Among 10 crystals of three elements, we look for one whose density equals 17.77 g/cm³ within 0.20 g/cm³. SIESTA 5.4.2 calculates the density at the PBE level for one candidate at a time.

We have the mean atomic mass for all candidates in advance, as listed here.

| candidate | structure | mean atomic mass (u) |
|---|---|---|
| HfTa2Si6 | C222 | 78.77 |
| Cd5CoO6 | P3m1 | 59.75 |
| AgIrW2 | Pmm2 | 166.94 |
| ZrHf2C3 | Immm | 80.71 |
| NaTaO3 | R-3 | 50.39 |
| Ag2BrF | Pmmn | 78.66 |
| Al4Ni3Ag | Cmmm | 48.98 |
| RuWN2 | P3m1 | 78.23 |
| GaInN2 | P-4m2 | 53.14 |
| GaAlN2 | P3m1 | 31.18 |

Earlier results for crystals of three elements show that a higher mean atomic mass mostly goes with a higher density. This guides the choice of the next candidate. We start with RuWN2, which gives 11.17 g/cm³. The result falls short of the target. We move to a higher mean atomic mass and take AgIrW2 (166.94 u), which yields 17.65 g/cm³. The result lies within the tolerance, so this is the crystal we look for, found after two runs.